We want the biaxial strain in the (10-10) plane that brings the volume per atom of In2Ag4BrCl5 (P3m1) to 32.44 Å³, with a tolerance of 0.03 Å³. To find it, we run calculations with PBE in VASP at several settings. Only the settings -1, 0, +1 and +2 % are open to us, so we work with these.

Our first try is at +1 %, and it comes out at 32.64 Å³. With the result too high, we use a piece of physics: stretching a crystal usually gives it more volume. That puts the next setting at 0 %, and the calculation gives 32.44 Å³. This meets the target of 32.44 Å³ within the tolerance, which took two runs in all.